The target is a lattice parameter a of 3.088 Å for NaTaN2 (R-3m), within 0.002 Å. I varied the pressure and calculated each setting with PBEsol in VASP. The settings available to me are 0, 2.5, 5, 7.5 and 10 GPa, and nothing in between.

I started at 0 GPa. That gives 3.111 Å.

Right now the value is too high. Since pressure usually shortens the lattice parameters, I moved to 5 GPa. The value there is 3.088 Å. That result meets the target within the tolerance. No further runs are needed.